Exercise: find the strain along [100] under uniaxial stress for which the density of In3Cu4Sn (Pmm2) equals 8.178 g/cm³ to within 0.007 g/cm³. We use PET-OMat-S, as implemented in UPET 0.3.1. The allowed settings are -2, -1, 0, +1 and +2 %, and no others.

Step 1: run at 0 %. The value is 8.159 g/cm³. The value so far is too low. We know that stretching a crystal usually lowers its density. This tells us which side to search. The next setting is -2 %, and it gives 8.225 g/cm³. A straight line through the last two runs reaches the target at about -0.6 %. The nearest available setting is -1 %. It gives 8.194 g/cm³. The results for -1 % and 0 % lie on either side of 8.178 g/cm³. These two settings are neighbours. Neither is within the tolerance. We therefore keep -1 %, whose result is 8.194 g/cm³. The target would be reached at about -0.5 % on a straight line between them.

The table below lists all runs described above. They appear in the order in which they were made.

| strain (%) | density (g/cm³) |
|---|---|
| 0 | 8.159 |
| -2 | 8.225 |
| -1 | 8.194 |